**Matching a wanted shear modulus within crystals that contain antimony**

We search 10 crystals that contain antimony for a shear modulus of 51 GPa, within 2 GPa, calculating one candidate at a time with MACE-MPA-0 in MACE. For each candidate, the formation energy is already known from previous calculations:

| candidate | structure | formation energy (eV/atom) |
|---|---|---|
| In5Au2Sb7 | R3m | −0.05 |
| InB3Sb2P2 | Pm | 0.15 |
| AlGa3Sb2P2 | Amm2 | −0.27 |
| AlGa2In2Sb3As2 | Cm | −0.20 |
| Lu4CoNiPt2Sb4 | R3m | −0.98 |
| Ba2NbSbO6 | P4/mmm | −2.54 |
| Al3GaIn6B2Sb12 | P1 | 0.04 |
| K2SrSb2O7 | I4/mmm | −1.98 |
| Al4BiSbAs2 | R3m | −0.21 |
| Al3In3Bi2SbAs3 | Cm | −0.08 |

The choice of candidate follows a pattern seen earlier for crystals that contain antimony. Where the formation energy is higher, the shear modulus is mostly lower.

For Al4BiSbAs2, calculated first, the result is 24 GPa. This is too low, so a crystal with a lower formation energy is next: Lu4CoNiPt2Sb4, with −0.98 eV/atom. It gives 51 GPa. This result lies within the tolerance, which identifies the crystal being searched for.